**Searching indium-doped crystals for a chosen maximum gap near the Fermi level**

This search goes through 10 indium-doped crystals to find one with a maximum gap near the Fermi level of 2.681 eV, within 0.090 eV. Candidates are calculated one by one with PBE, using VASP.

From earlier calculations, the distance to the site's neighbours of every candidate is already known:

| candidate | crystal structure | defect | mean distance to neighbours (Å) |
|---|---|---|---|
| Mg2CdAsP | P3m1 | In-doped, cell of 30 atoms | 2.69 |
| AlGa3AsP3 | Amm2 | In-doped, cell of 32 atoms | 2.56 |
| Hf2SiGeO8 | I-4 | In-doped, cell of 24 atoms | 2.30 |
| Mg2Zn3CdO6 | P3m1 | In-doped, cell of 48 atoms | 2.28 |
| Si5SnC6 | P3m1 | In-doped, cell of 36 atoms | 2.19 |
| BaTiO3 | R3m | In-doped, cell of 35 atoms | 2.17 |
| Ba2TiSnO6 | Fm-3m | In-doped, cell of 40 atoms | 2.18 |
| GaAl3As4 | Pm | In-doped, cell of 32 atoms | 2.64 |
| MnHgTe2 | P-4m2 | In-doped, cell of 32 atoms | 2.89 |
| CdTe | wurtzite | In-doped, cell of 36 atoms | 2.95 |

For indium-doped crystals, earlier results give a useful rule: when the distance to the site's neighbours is larger, the maximum gap near the Fermi level is mostly smaller. The choice below follows this rule.

First, In-doped Mg2Zn3CdO6 is calculated. The result is a maximum gap near the Fermi level of 0.977 eV. The result is below the target. The next choice is a crystal with a smaller distance to the site's neighbours: In-doped BaTiO3, at 2.17 Å. It gives 2.675 eV. This matches the target of 2.681 eV within the tolerance, so this crystal is the one we are looking for.